For LuIr (CsCl type), which biaxial strain in the (001) plane gives a density of 16.553 g/cm³ within 0.010 g/cm³? Calculations with PBEsol in VASP 6.6.1 decide. Restriction: the setting is limited to -0.5, 0, +0.5 and +1 %.

Run 1 (0 %): 16.728 g/cm³.

The value so far is too high. Since stretching a crystal usually lowers its density, the next setting is +0.5 %, on the side this indicates. It gives 16.640 g/cm³.

By a straight line through the last two points, the target lies at about +0.99 %. Next run at +1 %, the nearest possible setting, gives 16.554 g/cm³.

The result lies within the tolerance around the target 16.553 g/cm³. The search stops after three runs.